## Tuning the volume per atom of WS2 (R3m) by strain along [1-100] under uniaxial stress

This section locates, by rev-vdW-DF2 calculations in Quantum ESPRESSO 7.5, the strain along [1-100] under uniaxial stress for which the volume per atom of WS2 (R3m) equals 17.96 Å³ within 0.02 Å³. Calculations are available only at -1.2, 0, +1.2 and +2.4 %.

We begin at +1.2 %, which gives 18.09 Å³. The value so far is too high. Since stretching a crystal usually gives it more volume, the next run used 0 %, which gave 17.97 Å³. The target of 17.96 Å³ is thus met within the tolerance, and the search stops here.